At which strain along [001] under uniaxial stress does the minimum direct gap of ScTaPb2O6 (Amm2) reach 4.535 eV, within 0.005 eV? We answer this with PBEsol0 calculations in the unnamed plane-wave code. The crystal structures were relaxed beforehand with PBEsol. The calculations can be run at -1, -0.5, 0, +0.5 and +1 % and at no other settings.

The first run, at -1 %, gives 4.452 eV.
-0.5 % is tried next and gives 4.484 eV. It was the only direction left, because the first run used an extreme setting and its value was too low.
From a linear estimate the target lies at about +0.30 %. Running at the nearest setting, +0.5 %, yields 4.536 eV.
The result lies within the tolerance, and the search ends after three runs.